# Target birefringence of Al2O3 (R-3c): scan in share of Al replaced by Y

At which share of Al replaced by Y does Al2O3 (R-3c) reach a birefringence of -0.0568, within 0.0004? This is determined by calculations with SOGGA in VASP 6.6.1. No runs are provided outside the set 0, 25, 50, 75 and 100 %.

At 25 %, the first calculation yields -0.0415.

Since the result exceeds the target and one run cannot show the trend, 75 % is tried next. Result: -0.0568.

This value meets the target within the tolerance, and the search is finished after two runs.